Which of these 8 films with (010) faces has an ionisation energy of 7.44 eV, within 0.06 eV? To find out, I calculate the ionisation energy for one candidate at a time with PBEsol in SIESTA. The crystal structures were relaxed beforehand with a different method, LDA.

Here is the band gap of each candidate, as known from earlier calculations:

```
candidate	crystal structure	film	band gap (eV)
Pb2SeS(010)	C2/m	8.4 Å	1.1
Si2GeN4(010)	P2_1/m	4.4 Å	0.6
YTaO4(010)	P2/c	16.1 Å	4.2
AlGa4As5(010)	Cm	6.0 Å	0.2
LaYSc2O6(010)	Cm	3.4 Å	3.1
MgZn2S3(010)	Cc	17.2 Å	2.9
Sc2GeTe3Se(010)	Imm2	8.6 Å	0.2
Ge5Te4S(010)	Cm	4.1 Å	0.5
```

Among films with (010) faces, a larger band gap has mostly gone with a higher ionisation energy in earlier results. That helped decide which candidate to try.

Starting with Si2GeN4(010), the result was 5.83 eV.

That is too low, so the next candidate has a larger band gap: MgZn2S3(010), with 2.9 eV. It gave 5.91 eV.

Too low, so the search moved to a larger band gap. The next candidate, YTaO4(010) with 4.2 eV, gave 7.44 eV.

Since that is close enough to 7.44 eV, this crystal is the one the search was meant to find, and the search ends after three runs.